Finding a crystal among point defects in crystals that contain oxygen that has the wanted defect formation energy

We looked for a crystal with a defect formation energy of 4.5 eV, give or take 0.5 eV, among 12 point defects in crystals that contain oxygen. Candidates were calculated one by one with PBE in VASP 6.6.1.

The outward shift of the neighbours of every candidate is already known from earlier calculations:

| candidate | crystal structure | defect | mean outward shift of neighbours (Å) |
|---|---|---|---|
| Si3GeO8 | P2/m | Si vacancy (site 2 of 2), cell of 47 atoms | 0.144 |
| SiGeO4 | Pc | Si-on-Ge antisite, cell of 24 atoms | -0.129 |
| MgZnCdO3 | P3m1 | O vacancy (next to 1 Mg and 3 Zn), cell of 23 atoms | -0.037 |
| ScZnInO4 | Imma | O vacancy (next to 2 In, 1 Sc and 1 Zn), cell of 27 atoms | 0.021 |
| Mg2TiO4 | Imma | Mg-on-Ti antisite, cell of 28 atoms | 0.093 |
| GeSnO4 | P2_1/c | Ge-on-Sn antisite, cell of 24 atoms | -0.107 |
| Zr2HfTiO8 | P-42m | Ti-on-Zr antisite, cell of 24 atoms | -0.015 |
| Li2IrReO6 | R-3 | Li vacancy, cell of 39 atoms | 0.111 |
| Zr3HfO8 | Amm2 | O vacancy (site 3 of 6), cell of 23 atoms | -0.057 |
| ZrTiO4 | Pmc2_1 | O vacancy (next to 2 Ti), cell of 23 atoms | -0.014 |
| HfSn3O8 | Pmmm | Sn vacancy (site 3 of 3), cell of 23 atoms | 0.126 |
| LuTaO4 | C2/c | Ta vacancy, cell of 23 atoms | 0.210 |

In earlier results for point defects in crystals that contain oxygen, the ones with a larger outward shift of the neighbours have mostly had a higher defect formation energy too. We use this to pick the next candidate.

1. We start with the Si-on-Ge antisite in SiGeO4, which gives -3.6 eV.
2. Since that is too low, we pick the O vacancy in ScZnInO4, whose outward shift of the neighbours is larger at 0.021 Å. Its result is 4.1 eV.

This is the crystal the search was after, found after two runs.